## Target volume per atom of SrAgAs (P6_3/mmc): search over strain along [1-100] under uniaxial stress

Sought: the strain along [1-100] under uniaxial stress that gives SrAgAs (P6_3/mmc) a volume per atom of 23.05 Å³, within 0.02 Å³. All runs were made with LDA in GPAW. No settings other than -2.4, -1.2, 0, +1.2 and +2.4 % were considered in the calculations.

The search is started at 0 %, where 23.23 Å³ is obtained. The next run used -1.2 %, which gave 23.14 Å³. This setting was chosen on the side indicated by physics, since stretching a crystal usually gives it more volume and the preceding value was too high. By a linear estimate from the last two runs, the target lies at about -2.4 %. The run is made at the nearest available setting, -2.4 %, and gives 23.04 Å³. The target 23.05 Å³ is thereby reached within the tolerance, and no further runs were made.